### BaSrZrSnO6 (F-43m): finding the biaxial strain in the (001) plane that gives a target mean nearest-neighbour distance

The aim is to find the biaxial strain in the (001) plane at which the mean nearest-neighbour distance of BaSrZrSnO6 (F-43m) reaches 2.2101 Å, within 0.0020 Å. Calculations with PBEsol in Quantum ESPRESSO are used to answer this. Runs can be performed at -1.2, 0, +1.2 and +2.4 %, and at no settings in between.

A first calculation at +2.4 % returns 2.2427 Å. At this point the result is too high. It is known that stretching a crystal usually moves its atoms apart. This points the search toward +1.2 %, where the value is 2.2353 Å.

The direction was correct, but the step fell short. Continuing to 0 % gives 2.2287 Å. Since the change was in the right direction but too small, the next calculation goes further, to −1.2 %, and gives 2.2094 Å. The result lies within the tolerance, and the search is complete after four runs.